# Finding the share of Fe replaced by Mn that gives Fe2P (P4/nmm) a target lattice parameter c

We search for the share of Fe replaced by Mn at which the lattice parameter c of Fe2P (P4/nmm) reaches 5.600 Å within 0.002 Å, computing each run with PET-OMat-S in UPET. The setup permits runs at 0, 6.25, 12.5 and 25 %. No intermediate or further settings enter the calculation.

At 0 %, the first calculation yields 5.577 Å.

The value from the first run is too low. That run used an extreme setting, so the search moves to the one side left open and tries 6.25 %. The result is 5.589 Å.

A straight line through the last two runs reaches the target at about 12.0 %. The nearest available setting is 12.5 %, and it gives 5.600 Å.

The result meets the target of 5.600 Å within the tolerance, so the search stops here.